The aim is to find, among 15 crystals of space group R3m, one whose mean nearest-neighbour distance comes to 2.11 Å, within 0.05 Å. I ran PET-OMat-S in UPET 0.3.1 for one candidate at a time.

For all candidates the mean atomic mass was known beforehand, as listed here.

```
candidate,mean atomic mass (u)
Si7Ge3,41.45
BaHfBiSb,161.64
GaBN2,27.14
Al3B2P5,25.74
PbZrO3,69.28
GaBAs2,57.59
Pb5Te2Se2S,148.12
HfSi4C5,35.09
PdSnSb2,117.16
Al2CoCu2,48.00
Na3SbSeS3,45.74
ZrNbSiGe,71.21
Si7SnC8,25.71
SiGePb2,128.78
AlGa6Sb7,92.69
```

The choice of candidates follows earlier results for crystals of space group R3m: there, those whose mean atomic mass is higher mostly have a mean nearest-neighbour distance that is larger as well. I calculated BaHfBiSb first. The result was 3.11 Å. Since the result was too high, the next candidate needed a lower mean atomic mass. I chose GaBAs2, with 57.59 u, and got 2.20 Å. The last two results place the target at a mean atomic mass of about 47.30 u on a straight line. Nearest among the remaining crystals is Al2CoCu2 (48.00 u), which gave 2.50 Å. Al2CoCu2 did not follow the rule of thumb: its result moved away from the target. So the mean atomic mass is only part of the picture, and the search continued. To bring the value down, I turned to a crystal with a lower mean atomic mass. That was Al3B2P5, at 25.74 u, which gave 2.14 Å. The value is close enough to 2.11 Å, so this crystal is the one I wanted, found after four runs.